Find the biaxial strain in the (10-10) plane for which the minimum direct gap of GaInO3 (R3c) is 3.19 eV, to within 0.03 eV. The minimum direct gap comes from HSE06@PBE calculations in GPAW. The crystal structures were relaxed beforehand with PBEsol, a different method from the one used here. The available settings are -1, 0, +1 and +2 %. There are no runs at any other setting.

Starting point: +1 %, which gives 3.24 eV.

That is too high, and one run does not tell us which way to go. So a second run at 0 %: it gives 3.35 eV.

Wrong direction. We go to +2 %, on the other side, and get 3.11 eV.

The search ends without a match. The target of 3.19 eV falls between the results for +1 % and +2 %, which are neighbours, but both miss the tolerance. +1 % comes closest with 3.24 eV. Interpolating linearly gives about +1.4 % for the target.

Here are all the runs from above, in the order they were done.

```
strain (%)  minimum direct gap (eV)
1                              3.24
0                              3.35
2                              3.11
```